Selection from crystals of space group Amm2 on the basis of effective electron mass

We require a crystal, from 11 crystals of space group Amm2, whose effective electron mass is 0.75 mₑ (tolerance 0.02 mₑ). Each candidate is calculated in turn with the unnamed code at the r2SCAN level.

Earlier calculations give the following values of band gap for the candidates.

| candidate | band gap (eV) |
|---|---|
| GePN3 | 1.223 |
| AlGa3SbAsP2 | 0.808 |
| BaCaHf2O6 | 4.315 |
| SnP2H5CI3 | 1.317 |
| MgZnH3F | 2.078 |
| SrCaHf2O6 | 4.493 |
| MgGeSnO5 | 2.632 |
| BaCaZr2O6 | 3.923 |
| BaHf2PbO6 | 4.219 |
| YScInN3 | 1.406 |
| CsLaHf2O6 | 3.896 |

For crystals of space group Amm2, previous results indicate that the effective electron mass is mostly larger where the band gap is larger. The choice of the next candidate follows this trend.

CsLaHf2O6 was calculated first and gives 0.65 mₑ. Next comes SrCaHf2O6, chosen for its larger band gap of 4.493 eV because the last result was too low, and it yields 0.75 mₑ. That identifies the crystal sought. The search is complete after two runs.